The aim was to find the strain along [1-100] under uniaxial stress for which the volume per atom of Si3Ge3N8 (R-3m) equals 9.462 Å³ within 0.010 Å³. All runs used PET-OMat-S in UPET 0.3.1. Calculations are available only at the following settings: 0, +1.2, +2.4 and +3.6 %.

At 0 %, the calculation gives 9.307 Å³.

Because stretching a crystal usually gives it more volume, a value that is too low indicates on which side the target lies. The next run was therefore made at +2.4 % and yielded 9.461 Å³.

The tolerance is thus satisfied, and the search terminates after two runs.